Among 11 crystals of space group R-3, which one has a formation energy of -2.2497 eV/atom, within 0.0800 eV/atom? I find out with PBE calculations in VASP, one crystal at a time. Before starting, I list the volume per atom of the candidates, which earlier calculations have already provided.

| candidate | volume per atom (Å³) |
|---|---|
| Mo6PbS8 | 19.2 |
| SiPbB2O6 | 10.7 |
| NaNbO3 | 13.3 |
| MgTiO3 | 10.5 |
| SnPbB2O6 | 12.6 |
| CaLi3MnAs3 | 20.1 |
| TiGeO3 | 15.7 |
| KNbO3 | 15.7 |
| GePbB2O6 | 11.4 |
| Cs8BaPbBr12 | 46.7 |
| SnSb7 | 30.5 |

Among crystals of space group R-3, earlier results show that a larger volume per atom mostly comes with a higher formation energy. So I use the volume per atom to decide which candidate to try.

I begin the search with SnPbB2O6 and obtain -1.9832 eV/atom. I need a lower value, so I go to a crystal with a smaller volume per atom. For MgTiO3, with 10.5 Å³, I get -2.9836 eV/atom. This is too low, so I take a crystal with a larger volume per atom next: GePbB2O6, whose volume per atom is 11.4 Å³. It gives -1.9526 eV/atom. This is too high, so I take a crystal with a smaller volume per atom next: SiPbB2O6, whose volume per atom is 10.7 Å³. It gives -2.2376 eV/atom. This is the crystal I was looking for, so the search ends after four runs.